Finding the biaxial strain in the (0001) plane at which ZnCdSn2O6 (R3) reaches a target volume per atom

This search targets a volume per atom of 12.804 Å³ (within 0.010 Å³) for ZnCdSn2O6 (R3) by varying the biaxial strain in the (0001) plane. All runs use PBE in VASP 6.6.1. Calculations were feasible at -1, -0.5, 0, +0.5 and +1 % and at no other setting.

A first calculation at 0 % results in 12.737 Å³. At this point my result was too low. It is known that stretching a crystal usually gives it more volume, so the next setting I chose was +1 %, and it yielded 12.880 Å³. Drawing a straight line through the two most recent results, I place the target at about +0.47 %. The calculation at +0.5 %, the closest setting available, yields 12.810 Å³. This matches the target of 12.804 Å³ within the tolerance, so I stopped the search after three runs.